## A target substitution energy among lead-doped crystals

There are 14 candidates, all lead-doped crystals. The goal is a substitution energy of 6.16 eV, with a tolerance of 0.30 eV. Calculations use PBEsol in VASP 6.6.1, one crystal at a time.

The distance to the site's neighbours of every candidate is known from earlier calculations. It is listed below.

\begin{tabular}{lrrr}
\hline
candidate & crystal structure & defect & mean distance to neighbours (Å) \\
\hline
Al4Bi2O9 & Pbam & Pb-doped, cell of 30 atoms & 2.28 \\
Al2Ga3InN6 & Pm & Pb-doped, cell of 24 atoms & 2.22 \\
InAg6Sn & P4/mmm & Pb-doped, cell of 32 atoms & 2.99 \\
La2CuAgSi2 & P-6m2 & Pb-doped, cell of 24 atoms & 2.62 \\
ScAlIn2O6 & R3 & Pb-doped, cell of 40 atoms & 2.31 \\
Li3AlGa2O6 & C2/m & Pb-doped, cell of 48 atoms & 2.39 \\
SrTiO3 & cubic perovskite & Pb-doped, cell of 35 atoms & 2.78 \\
ZrGaCo2 & Heusler & Pb-doped, cell of 32 atoms & 2.68 \\
GaAl3N4 & P-43m & Pb-doped, cell of 32 atoms & 2.24 \\
ScInN2 & R-3m & Pb-doped, −2\% biaxial strain in the (0001) plane, cell of 28 atoms & 2.38 \\
Ti2Nb2CN3 & I4/mmm & Pb-doped, cell of 32 atoms & 2.27 \\
Ba2TaBiO6 & R-3 & Pb-doped, cell of 40 atoms & 2.32 \\
Ba2ZrTiO6 & Fm-3m & Pb-doped, cell of 40 atoms & 2.87 \\
Li2AlAg & F-43m & Pb-doped, cell of 32 atoms & 2.82 \\
\hline
\end{tabular}

The choice is guided by earlier results for lead-doped crystals. There, a larger distance to the site's neighbours usually means a lower substitution energy.

1. Pb-doped Li2AlAg is calculated first. It gives −0.12 eV.
2. The result is too low. Next is Pb-doped GaAl3N4, with a smaller distance to the site's neighbours (2.24 Å). It gives 6.28 eV.

The result matches 6.16 eV. This crystal is the answer.